Lattice parameter a across crystals with the Heusler structure: locating a target value

The candidates are 15 crystals with the Heusler structure, and the target is a lattice parameter a of 6.37 Å, within 0.02 Å. Calculations with LDA in SIESTA treat them one at a time.

Each candidate comes with a known mean atomic mass, listed here.

| candidate | mean atomic mass (u) |
|---|---|
| LiAl2Ni | 29.90 |
| HfAlCu2 | 83.14 |
| FeRu2Sn | 94.17 |
| TiAlCu2 | 50.49 |
| CsNa2Bi | 96.97 |
| TiTa2W | 148.40 |
| LiGa2Pd | 63.20 |
| LiNi2Sn | 60.76 |
| FeIr2Sn | 139.75 |
| TiAlRu2 | 69.25 |
| VAlFe2 | 47.40 |
| LiPt2Sn | 128.95 |
| TiFe2Sn | 69.57 |
| LiPd2Sn | 84.62 |
| Al2CoIr | 76.28 |

The choice is guided by earlier results for crystals with the Heusler structure: in these, a higher mean atomic mass mostly comes with a larger lattice parameter a.

1. Calculation starts with LiAl2Ni, whose lattice parameter a comes out at 5.78 Å.
2. A value that is too low calls for a higher mean atomic mass, so TiAlRu2, whose mean atomic mass is 69.25 u, is calculated next, giving 5.99 Å.
3. Following a straight line through the two latest results, the target lies at a mean atomic mass near 140.45 u, so FeIr2Sn (139.75 u), the nearest remaining candidate, is tried and gives 6.18 Å.
4. The value is too low, which points to a higher mean atomic mass. The next candidate, TiTa2W at 148.40 u, gives 6.38 Å.

This crystal is the one sought, which ends the search after four runs.